This section searches 9 crystals of two elements for an elastic constant C33 of 132.32 GPa, with a tolerance of 10.00 GPa. The elastic constant C33 is calculated for each candidate in turn, with CHGNet 0.3.0 in the chgnet package. Earlier calculations give the volume per atom of each candidate, as listed below.

| candidate | structure | volume per atom (Å³) |
|---|---|---|
| WSi2 | P6_422 | 13.610 |
| TaAu | P4/mmm | 17.702 |
| La2O3 | P-3m1 | 16.691 |
| NiF2 | rutile | 11.539 |
| HfO2 | rutile | 12.721 |
| AlAs | wurtzite | 23.553 |
| CaZn5 | P6/mmm | 17.883 |
| Gd2O3 | R-3c | 15.587 |
| NbN | I4_1md | 11.072 |

Earlier results for crystals of two elements show that those with a larger volume per atom mostly have a lower elastic constant C33. This guides the choice of the next candidate. Starting with NbN, the elastic constant C33 comes out at 457.80 GPa. That is too high, so a crystal with a larger volume per atom comes next: AlAs, whose volume per atom is 23.553 Å³. It gives 100.00 GPa. To bring the value up, a crystal with a smaller volume per atom is chosen: CaZn5, at 17.883 Å³. It gives 105.20 GPa. Since the value is too low, the search turns to a smaller volume per atom, choosing La2O3 (16.691 Å³). It gives 133.85 GPa. That matches the target of 132.32 GPa, and the search stops with this crystal.